Selecting from crystals of three elements by longitudinal speed of sound

Among 15 crystals of three elements, one with a longitudinal speed of sound within 0.100 km/s of 7.019 km/s is sought. Calculations with PBE+D3 in CP2K 2026.2 are run for one candidate at a time. Each candidate's volume per atom comes from earlier calculations and is shown in the following table.

\begin{tabular}{lrr}
\hline
candidate & structure & volume per atom (Å³) \\
\hline
LiAgH2 & R-3m & 10.27 \\
GaAgTe2 & I-42d & 30.74 \\
Al2AsP & R3m & 21.87 \\
Cd4SeS3 & P-43m & 26.20 \\
Ca4BiAs & I4mm & 30.03 \\
Li2CdCl4 & spinel & 21.59 \\
ZnSnN2 & P-4m2 & 13.95 \\
Al2SbAs & P-4m2 & 26.40 \\
Ga4Sb3P & P-43m & 27.25 \\
Cd3HgTe4 & P-43m & 35.28 \\
ZnHg2Te3 & I-4m2 & 33.22 \\
Al4SbAs3 & P-43m & 24.82 \\
AlInP2 & R3m & 23.19 \\
B4SbAs3 & P-43m & 14.87 \\
Ca4SbAs & I4mm & 29.14 \\
\hline
\end{tabular}

Within crystals of three elements, earlier results point to a lower longitudinal speed of sound for those with a larger volume per atom, in most cases. This serves as a guide in the search. For Al4SbAs3, the first candidate, the result is 5.501 km/s. Too low. The search turns to B4SbAs3, whose volume per atom of 14.87 Å³ is smaller, and finds 7.030 km/s. This is the crystal that was looked for, so the search ends here.